## Finding the strain along [0001] under uniaxial stress that gives MgSnAs2 (R3m) the volume per atom we want

For MgSnAs2 (R3m), we look for the strain along [0001] under uniaxial stress that brings the volume per atom to 27.055 Å³, within 0.040 Å³. Each run uses PBEsol in the unnamed code. Here the calculations cover -4.5, -3, -1.5 and 0 % and no other settings.

Running first at 0 %, we get 27.526 Å³. Right now we are too high. Here the physics helps: stretching a crystal usually gives it more volume. That points us to -3 %, which gives 27.062 Å³. This one lands close enough to 27.055 Å³, inside the tolerance, and the search ends.